Strain along [110] under uniaxial stress needed for a chosen maximum zone-centre phonon frequency without LO shift in NiSi2 (fluorite)

At which strain along [110] under uniaxial stress does the maximum zone-centre phonon frequency without LO shift of NiSi2 (fluorite) reach 319.92 cm⁻¹, within 1.00 cm⁻¹? Calculations with PBE in VASP are used to find out. The available settings are limited to -2.25, -1.5, -0.75 and 0 %.

Run one is at 0 % and comes out at 312.48 cm⁻¹. Run one used an extreme setting, and its value was too low. That leaves settings on one side only, and -1.5 % comes next, giving 326.16 cm⁻¹. By a linear estimate from the last two points, the target sits at about -0.82 %. The run at -0.75 %, the closest available, gives 319.51 cm⁻¹. This is close enough to 319.92 cm⁻¹, and the search ends.